Target: a density of 8.06 g/cm³ for TiTaSi2 (Cmmm), within 0.01 g/cm³. The biaxial strain in the (010) plane is varied in LDA runs with the unnamed code. We can run at -0.8, 0, +0.8 and +1.6 % only.

The search starts at 0 %, which gives 8.13 g/cm³.

The current result is too high. This points to +1.6 %, because stretching a crystal usually lowers its density, and the run at +1.6 % gives 7.99 g/cm³.

From the last two runs, a straight line points to about +0.80 %. Running at the nearest setting, +0.8 %, gives 8.06 g/cm³.

The result is within tolerance, which ends the search after three runs.